Searching point defects in crystals that contain bismuth for a wanted value of change in volume per atom

Using PBE+D3(BJ) in VASP 6.6.1, we calculated the change in volume per atom of one candidate at a time, looking among 11 point defects in crystals that contain bismuth for a value of 1.41 % within 0.10 %.

Before the search, we gathered the distance to the site's neighbours of each candidate from earlier calculations:

| candidate | crystal structure | defect | mean distance to neighbours (Å) |
|---|---|---|---|
| BiSb3Te4Se2 | R3m | I-doped, cell of 30 atoms | 3.1944 |
| Bi4Te3S3 | R3m | Se-doped, cell of 30 atoms | 3.0458 |
| Bi2Te3 | R-3m | 25% Pb | 3.1904 |
| BiSb3Se6 | R3m | 4.17% Br | 2.9729 |
| BiTeCl | P6_3mc | 25% Sb, +4.5% biaxial strain in the (0001) plane | 2.9729 |
| BiSCl | Pnma | P-doped, cell of 24 atoms | 2.7048 |
| Bi2Te2Se | P2/m | 12.5% I | 3.3334 |
| Bi2TeSe | P3m1 | 5.56% Sn | 3.1519 |
| BiAsTe2Se | R3m | 14.3% P | 2.8160 |
| Bi4I3Br | Cm | Te-doped, cell of 24 atoms | 3.1323 |
| Bi2Se3 | Pnma | 6.25% Cr | 2.8628 |

For point defects in crystals that contain bismuth, earlier results indicated that a larger distance to the site's neighbours mostly went with a larger change in volume per atom. We used this to choose among the candidates.

The first candidate was Bi2TeSe with 5.56% Sn, whose change in volume per atom came out as −0.10 %.

The last value fell short of the target, so Bi2Te2Se with 12.5% I, with its larger distance to the site's neighbours of 3.3334 Å, was calculated next, giving 1.42 %.

With the value inside the tolerance around the target of 1.41 %, this crystal was the answer, found after two runs.